For Th3B2C3 (P2/m), the strain along [001] under uniaxial stress giving a mean nearest-neighbour distance of 2.0674 Å (within 0.0010 Å) is determined by a series of PBEsol runs in the unnamed plane-wave code. Calculations are available for -2, -1, 0, +1 and +2 % only.

The search is started at 0 %, which gives 2.0589 Å. So far the value is too low. +2 % is tried next, since stretching a crystal usually moves its atoms apart. It gives 2.0708 Å. Linear estimation from the last two results gives about +1.4 %. At +1 %, the nearest setting available, 2.0655 Å is obtained. The results for the neighbouring settings +1 % and +2 % bracket the target of 2.0674 Å, and no setting in between is available. Neither is within the tolerance. +1 % is closest, with 2.0655 Å. By linear interpolation the target corresponds to about +1.4 %.